## Which of the crystals of space group Fmmm has the wanted density

Among 14 crystals of space group Fmmm, one with a density of 2.12 g/cm³, within 0.20 g/cm³, is sought. Calculations with PBE in the unnamed code are run one candidate at a time.

For each candidate, the known mean atomic mass is shown in the table.

```
candidate,mean atomic mass (u)
NaB2,14.87
Zn,65.38
MoSi4,41.66
Pt,195.08
Cl,35.45
Ti4Ta,74.48
HfSi2N2,52.53
S,32.06
B,10.81
Mg2Si3N3,21.86
Zr2C,64.82
Ga2SnO4,46.02
Y,88.91
Ti,47.87
```

We choose candidates using a trend in earlier results for crystals of space group Fmmm. In these, the density is mostly higher when the mean atomic mass is higher.

For Ti, the first candidate, the calculated density is 4.25 g/cm³. Since the value is too high, we move to a lower mean atomic mass. The candidate is S (32.06 u), which gives 2.10 g/cm³. This crystal meets the target. The search took two runs.